Selection among crystals of four elements of a crystal with a prescribed minimum direct gap

It is asked which of 14 crystals of four elements has a minimum direct gap of 2.1 eV, within 0.1 eV. The minimum direct gap is calculated with PBEsol in VASP for one candidate at a time. From earlier calculations, the formation energy is known for each of the candidates. The table below gives these values.

| candidate | structure | formation energy (eV/atom) |
|---|---|---|
| Ba3LaTa3O12 | R3m | -3.139 |
| MgSc2SnO6 | P-6m2 | -2.735 |
| Ge2SnS2O4 | P1 | -1.151 |
| MgZn3Se2S2 | P3m1 | -0.877 |
| Al3Ga5As4P4 | R3m | -0.406 |
| CdCu2WO4 | I4mm | -0.823 |
| Al4GaSbAs4 | R3m | -0.343 |
| K2Be2BiAs | P-6m2 | -0.166 |
| CsLiTa2O6 | Pmm2 | -2.634 |
| CaCu2GeSe4 | I-4 | -0.556 |
| SiGeSn2O8 | P2/m | -1.948 |
| RbBa2PCl2 | P-6m2 | -1.687 |
| NaCNO | R3m | -0.967 |
| Pb6Te2Se3S | Pm | -0.475 |

Earlier results for crystals of four elements show that those with a higher formation energy mostly have a smaller minimum direct gap. This is used to guide the choice of candidates.

A value of 0.6 eV results for Al4GaSbAs4, the first candidate.

To raise the result, a crystal with a lower formation energy is required, and RbBa2PCl2, with -1.687 eV/atom, is selected. It gives 1.3 eV.

Since the value falls short of the target, a candidate with a lower formation energy is chosen, namely SiGeSn2O8 (-1.948 eV/atom). The calculation yields 1.4 eV.

A crystal with a lower formation energy is needed because the last value is too low. The choice falls on CsLiTa2O6 (formation energy -2.634 eV/atom), which gives 3.4 eV.

For a target of 2.1 eV, the results and the rule of the search point to a formation energy between -2.634 eV/atom and -1.948 eV/atom. None of the candidates not yet computed has a formation energy in this range, and the search was therefore concluded after four runs. The closest result was that of SiGeSn2O8, at 1.4 eV.